Using PET-OMat-S in UPET 0.3.1, the elastic constant C12 is calculated candidate by candidate until one of the 12 crystals of space group P3m1 comes within 4.00 GPa of 178.97 GPa. From earlier calculations, the candidates have the following values of the mean nearest-neighbour distance.

<table>
<tr><th>candidate</th><th>mean nearest-neighbour distance (Å)</th></tr>
<tr><td>TaSi2Ge2C</td><td>2.188</td></tr>
<tr><td>B6Sb5As</td><td>2.229</td></tr>
<tr><td>AlIn2AsP2</td><td>2.519</td></tr>
<tr><td>Zn6TeSe5</td><td>2.499</td></tr>
<tr><td>GaTlAsP</td><td>2.531</td></tr>
<tr><td>Al3GaB2N6</td><td>1.735</td></tr>
<tr><td>Zn2CdHgO4</td><td>2.055</td></tr>
<tr><td>GaIn5Sb6</td><td>2.829</td></tr>
<tr><td>FeCo8Ni</td><td>2.464</td></tr>
<tr><td>TiTa2WC2N2</td><td>2.204</td></tr>
<tr><td>ZnHgPbSe3</td><td>2.660</td></tr>
<tr><td>CdCo2O3</td><td>2.015</td></tr>
</table>

Guided by earlier results for crystals of space group P3m1, the search assumes that a larger mean nearest-neighbour distance mostly means a lower elastic constant C12.

First in line is GaTlAsP, with an elastic constant C12 of 37.69 GPa.

The result falls short of the target. Moving to a smaller mean nearest-neighbour distance, the next candidate is Al3GaB2N6 (1.735 Å), which gives 181.11 GPa.

The search ends here, since this crystal meets the target of 178.97 GPa.